Our target is a bulk modulus of 267 GPa for HfB2 (P6/mmm), with a tolerance of 2 GPa. The quantity to vary is the share of Hf replaced by Nb. Calculations are done with PBEsol in VASP. The calculations are limited to the settings 0, 25, 50, 75 and 100 %.

Start with a run at 75 %. This gives 293 GPa. The result is above the target. To learn which way the value moves, we run at 25 %. This gives 274 GPa.

From the last two points, a straight line predicts the target at roughly 7 %. We choose 0 %, which is closest. The result is 266 GPa. The value matches the target within the tolerance. The search is complete after three runs.